# Lattice parameter a of Pd4SiGe3 (Pm) as a function of pressure

Using PET-MAD-S 1.6 in UPET, I searched for the pressure at which Pd4SiGe3 (Pm) has a lattice parameter a of 5.75 Å, within 0.01 Å. I can only run the calculation at the following settings: 0, 5, 10 and 20 GPa.

My first run was at 20 GPa, and the result is 5.57 Å.
The current value is too low. From physics, pressure usually shortens the lattice parameters. The next setting is therefore 5 GPa, and there the value is 5.69 Å.
A straight line through the last two runs reaches the target at about -2.5 GPa. The nearest setting available is 0 GPa, which gives 5.75 Å.
The result meets the target of 5.75 Å within the tolerance, so the search ends after three runs.